# Finding the strain along [110] under uniaxial stress that gives Pt (fcc) a desired product of resistivity and mean free path

To find out which strain along [110] under uniaxial stress gives Pt (fcc) a product of resistivity and mean free path of 3.59 ×10⁻¹⁶ Ω m², within 0.01 ×10⁻¹⁶ Ω m², we carry out a series of PBEsol calculations in GPAW. Calculations are available only at the following settings: 0, +1.5, +3 and +4.5 %.

A first calculation at 0 % yields 3.45 ×10⁻¹⁶ Ω m². The opening run was placed at the edge of the range of settings. Its result fell short of the target, which leaves only the settings on one side to explore. Moving to +1.5 % gives 3.51 ×10⁻¹⁶ Ω m². A linear estimate from the last two points puts the target near +3.5 %, so we run at +3 %, the closest setting, and obtain 3.59 ×10⁻¹⁶ Ω m². Since this agrees with 3.59 ×10⁻¹⁶ Ω m² within the tolerance, the search is complete after three runs.